We seek the biaxial strain in the (0001) plane that brings the maximum zone-centre phonon frequency without LO shift of SrPtTeO6 (P312) to 697.15 cm⁻¹, within 1.00 cm⁻¹, using r2SCAN+D3(BJ) calculations in the unnamed code. The admissible settings are -4.5, -3, -1.5 and 0 %, and no others.

At 0 %, the first run gives 681.63 cm⁻¹. Since the first run already sat at an end of the range and came out too low, every remaining candidate lies on one side of it. Next: -1.5 %. Result: 688.96 cm⁻¹.

A straight line through the last two runs reaches the target at about -3.2 %. The nearest available setting is -3 %, which gives 696.52 cm⁻¹. This is within the tolerance, and the search ends.

Summary of runs in the sequence carried out:

```
strain (%)  max. phonon at Γ, no LO shift (cm⁻¹)
0                                         681.63
-1.5                                      688.96
-3                                        696.52
```